For BP (zinc blende), the strain along [001] under uniaxial stress is sought at which a volume per atom of 11.39 Å³ is obtained, with a tolerance of 0.01 Å³. All runs were carried out with LDA in GPAW 26.7.0. The settings accessible to the calculations are restricted to 0, +0.8, +1.6 and +2.4 %.

At +1.6 %, a value of 11.45 Å³ is obtained. It is known that stretching a crystal usually gives it more volume. With the value so far too high, 0 % was therefore calculated next, giving 11.34 Å³. Assuming a linear dependence between the last two points, the target would be reached at about +0.73 %. At +0.8 %, the nearest setting available, 11.39 Å³ is obtained. The target value, 11.39 Å³, is thus reached within the tolerance, and the search was stopped.